Which shear strain between [1-100] and [0001] gives InAlN2 (R-3m) a minimum direct gap of 2.197 eV, within 0.010 eV? Each run is a PBEsol calculation in GPAW 26.7.0. Only the settings 0, +1.12, +2.25 and +3.38 % are open for runs.

Starting at 0 %, the result is 2.297 eV.

With the first run at one end of the range and its value too high, there is only one direction left to search. +1.12 % comes next and yields 2.196 eV. This meets the target within the tolerance, and no further runs are needed.